# Identifying a crystal with a given change in volume per atom among point defects in crystals that contain tungsten

The task is to find, among 12 point defects in crystals that contain tungsten, a crystal whose change in volume per atom is -0.613 %, within 0.100 %. Each candidate is calculated in turn with PET-OMat-S+D3(BJ) as implemented in UPET 0.3.1.

The distance to the site's neighbours of each candidate is known from earlier calculations and is listed in the following table.

```
candidate   crystal structure                                                              defect  mean distance to neighbours (Å)
WMoSe2S2                 P3m1                                          Br-doped, cell of 24 atoms                            2.586
W4SeS7                   P3m1                                          As-doped, cell of 36 atoms                            2.563
WMoTeSe3                 P3m1                                                            16.7% In                            2.698
W2Mo2TeS7                P3m1                                           P-doped, cell of 36 atoms                            2.445
WMo3Se5S3                P3m1                                          Cl-doped, cell of 36 atoms                            2.526
W2Mo2Se3S5               P3m1                                          Br-doped, cell of 36 atoms                            2.589
WMoS4                   P-6m2  Fe-doped, +2% biaxial strain in the (0001) plane, cell of 24 atoms                            2.318
W4Se5S3                  P3m1                                                            16.7% As                            2.601
ZrWN2                     P-6                                          Hf-doped, cell of 36 atoms                            2.095
W3MoSe5S3                P3m1                                          Cl-doped, cell of 36 atoms                            2.456
W2TeS3                  P-3m1                                                            8.33% In                            2.583
WSeS                    P-6m2                                                             8.33% V                            2.419
```

Among point defects in crystals that contain tungsten, a larger distance to the site's neighbours has mostly gone together with a larger change in volume per atom in earlier results, and the choice of candidates is guided by this.

Starting with Fe-doped WMoS4, we obtain a change in volume per atom of -0.922 %. The value falls short of the target, so we turn to a larger distance to the site's neighbours and calculate WSeS with 8.33% V (2.419 Å), which yields -0.545 %. This crystal is therefore the one that was sought, and the search ends after two runs.